# Finding the pressure that sets the minimum direct gap of GaInSeS (P-6m2)

For GaInSeS (P-6m2) we seek the pressure that brings its minimum direct gap to 0.903 eV, allowing a tolerance of 0.010 eV. The calculations are run with PBE+D3(BJ) in VASP 6.6.1. Runs are available at 0, 2, 4 and 6 GPa only, so the answer must be sought among these settings.

We begin at 0 GPa and obtain 0.652 eV.

With the first run made at a limit of the range and its value too low, settings on only one side are left for consideration. 4 GPa is selected next. The result is 0.788 eV.

From a linear estimate, about 7.4 GPa should hit the target. The closest available setting is 6 GPa, and its result is 0.904 eV.

The value is now close enough to 0.903 eV, and no further runs are needed.